The aim was to find, among 9 crystals of space group R3, a crystal with an effective hole mass of 2.095 mₑ within 0.090 mₑ. Calculations used mBJ in VASP 6.6.1, one candidate after another. We took the structures from earlier relaxations with r2SCAN.

The table below lists the minimum direct gap of each candidate from earlier calculations.

```
candidate   minimum direct gap (eV)
ZrSi5Ge2C4                      1.2
Hf3Si3N8                        3.9
Zr3Si3N8                        3.2
Mg2SiGeO6                       6.9
LiTa2AgSe6                      1.1
Ti2ZnGeO6                       2.1
Mg2GeSnO6                       5.2
Si5Ge2PbC4                      0.7
Si5Ge2SnC4                      1.2
```

Among crystals of space group R3, a larger minimum direct gap mostly goes with a larger effective hole mass, according to earlier results. This trend guided the search. For Mg2SiGeO6, the first candidate, the effective hole mass is 2.708 mₑ. The value is too high. The next candidate, Hf3Si3N8, has a smaller minimum direct gap of 3.9 eV and gives 2.093 mₑ. The result lies within the tolerance. This crystal is the one sought for a target of 2.095 mₑ, found after two runs.